Which strain along [001] under uniaxial stress brings the transverse strain of Al5AsP4 (I-4) to its target value

At what strain along [001] under uniaxial stress does the transverse strain of Al5AsP4 (I-4) come to 0.83 %, within 0.08 %? To answer this, we ran calculations with PBEsol in GPAW 26.7.0 at a sequence of settings. The set of settings we were able to run comprises -2.4, -1.2, +1.2 and +2.4 % and nothing else.

The first run, at +2.4 %, gave -0.79 %. Since a crystal that is stretched in one direction usually shrinks across it, and the value found so far was too low, the search shifted to -1.2 %, where the result was 0.41 %. The last two runs, joined by a straight line, point to about -2.5 %. At -2.4 %, the nearest setting we could use, the calculation gave 0.84 %. Since this is within the tolerance, the search was complete.